This memo describes a search among 9 crystals of four elements for a crystal whose minimum direct gap is 0.85 eV, within 0.09 eV. Each candidate is calculated in turn with r2SCAN-L in VASP 6.6.1. All calculations used structures that had been relaxed beforehand with r2SCAN. Below is a table of the candidates and their known mean atomic mass.

```
candidate   structure  mean atomic mass (u)
Sc2AlGaN4         I-4                 30.33
BeAg2SnSe4        I-4                 82.42
MgGaInO4          R3m                 38.98
YCu3Au2O6        C2/m                 64.12
HfZnCu2S4         I-4                 62.40
YCu3Bi2O6        C2/m                 66.12
InGaZnO4          R3m                 44.85
Zn2Ge2Sb3P         C2                 84.03
Cu2ZnSnS4         I-4                 54.93
```

For crystals of four elements, earlier results indicate that the minimum direct gap is mostly smaller where the mean atomic mass is higher. The choice of candidates follows this trend. The first candidate is YCu3Bi2O6, and its minimum direct gap comes out at 1.76 eV. Since the value is too high, the next choice is Zn2Ge2Sb3P, with a higher mean atomic mass of 84.03 u. The result is 0.31 eV. A linear estimate puts the target at a mean atomic mass of about 77.36 u. Of the remaining crystals, BeAg2SnSe4 comes closest with 82.42 u, and its calculation gives 0.73 eV. Summary of the search: no match was found. The mean atomic mass of the wanted crystal is expected to lie between 66.12 u and 82.42 u, based on the values obtained so far and the selection rule. The untried candidates all fall outside this range. The closest computed value is 0.73 eV, for BeAg2SnSe4.